Finding a target effective hole mass among crystals of four elements

Candidates: 9 crystals of four elements. Target: an effective hole mass of 0.32 mₑ, within 0.07 mₑ. Method PBE, code VASP, one candidate per run. The structures used here come from an earlier relaxation with r2SCAN. Candidates and their band gap, from prior calculations:

```
candidate   structure  band gap (eV)
TiZnCu2Se4      I-42m          0.403
LuScSi2O7          C2          4.672
BaSr2Ti3O9      P-3m1          1.820
ZnAg2SnS4      Pmn2_1          0.444
LuScTi2O7        C2/c          3.625
GeSnTeSe          R3m          0.386
Li5PS4Cl2        Amm2          2.800
Ba3Hf2TiO9      P-3m1          2.632
LaY5Nb2O14       C2/m          3.003
```

Earlier results for crystals of four elements show that those with a larger band gap mostly have a larger effective hole mass. This guides the choice.

The search starts with Li5PS4Cl2, which gives 1.47 mₑ. Too high. The next choice is ZnAg2SnS4, whose band gap is smaller at 0.444 eV. It yields 0.29 mₑ. This is the crystal that was looked for, after two runs.